The question: at which pressure does the minimum direct gap of Y8Te3SO8 (P4/mmm) reach 3.38 eV, within 0.01 eV? Calculations with PBE0@PBE in GPAW 26.7.0 answer it. These calculations use structures that were relaxed with PBEsol. Only the settings 0, 2, 4 and 8 GPa are open to us.

The starting point is 4 GPa. There the value is 3.42 eV.

This value is too high. One run does not show which way to go. So a second run is made at 2 GPa, and it gives 3.38 eV. This falls within the tolerance. No further runs are needed.